At which share of Ge replaced by Si does the band gap of Ge2N2O (Cmc2_1) come to 3.220 eV, within a tolerance of 0.100 eV? Calculations with PBEsol, carried out in VASP, are used to answer this. Runs were possible at 0, 25, 50, 75 and 100 % only, and the discussion below is confined to these settings.

The first calculation, at 75 %, gives 4.203 eV. The value lies above the target. To establish the direction of the dependence, the calculation is repeated at 25 %, where the result is 3.268 eV. With this result, the target of 3.220 eV is met within the tolerance, and the search concludes after two runs.